## Which of the point defects in crystals that contain arsenic had the change in volume per atom we wanted

Here the task was to find, among 14 point defects in crystals that contain arsenic, a crystal with a change in volume per atom of 1.44 % (tolerance 0.10 %). We worked through them one by one with r2SCAN+D4 calculations in the unnamed plane-wave code. Earlier calculations had already given us the distance to the site's neighbours of all the candidates. They are listed here.

```
candidate    crystal structure                                                                defect  mean distance to neighbours (Å)
Ga2CuAsSe2               I-4m2                                            Bi-doped, cell of 30 atoms                           2.6446
AlGaAsN                   Pmm2                                                               12.5% C                           2.0084
Mg2BiAsO6                 Cmcm                                             S-doped, cell of 40 atoms                           2.4765
InAs                      Imm2  Si-doped, +2.25% biaxial strain in the (110) plane, cell of 32 atoms                           2.4521
Ag3AsS4                 Pmn2_1                                            Te-doped, cell of 32 atoms                           2.7178
Al2In2SbAs3               Pmm2                                            Se-doped, cell of 32 atoms                           2.6626
AlIn4As2P3                 R3m                                            Si-doped, cell of 30 atoms                           2.5413
Al4SbAs2P                P-42m                                            Se-doped, cell of 64 atoms                           2.5710
ZnInAsSe                   R3m                                            Cd-doped, cell of 28 atoms                           2.6735
In3AsP2                   P3m1                                            Sb-doped, cell of 24 atoms                           2.7499
Ga3AsP2                     Cm                                            Se-doped, cell of 36 atoms                           2.5296
AlGaBAs3                  P3m1                                            Si-doped, cell of 54 atoms                           2.3460
Mg2Si2AsP3                  C2                                                               16.7% S                           2.4859
Zn2AsHO5                   P-1                                            Si-doped, cell of 36 atoms                           1.6301
```

Earlier work on point defects in crystals that contain arsenic had shown that a larger distance to the site's neighbours mostly meant a larger change in volume per atom, so we chose accordingly.

The first candidate was Sb-doped In3AsP2, and its change in volume per atom came out as 2.68 %. To bring the value down, the next pick had a smaller distance to the site's neighbours. It was Mg2Si2AsP3 with 16.7% S, whose distance to the site's neighbours was 2.4859 Å, and the result was 1.38 %. That matched the target of 1.44 %, and the search ended after two runs.